Which of 8 crystals of space group P6_3/m has a mean nearest-neighbour distance of 2.5332 Å, within 0.0500 Å? We calculate the mean nearest-neighbour distance with PET-OMat-S in UPET, one candidate at a time.

For each candidate, the table gives the known mean atomic mass.

| candidate | mean atomic mass (u) |
|---|---|
| InMo3Se3 | 91.4 |
| Sn3P4 | 68.6 |
| Ca3FeN3 | 31.2 |
| Sr3CrN3 | 51.0 |
| CeH3O3 | 27.3 |
| Ge3As4 | 73.9 |
| V3S4 | 40.2 |
| DyH3O3 | 30.5 |

For crystals of space group P6_3/m, earlier results link a higher mean atomic mass to a larger mean nearest-neighbour distance in most cases. We let this steer the search. First we calculate Ca3FeN3, which gives a mean nearest-neighbour distance of 2.0648 Å. That is too low, so we turn to a crystal with a higher mean atomic mass: Sr3CrN3, with 51.0 u. It gives 2.1248 Å. The result falls short, so we pick Sn3P4, whose mean atomic mass is higher at 68.6 u. We obtain 2.5522 Å. This crystal meets the requirement, and we end the search.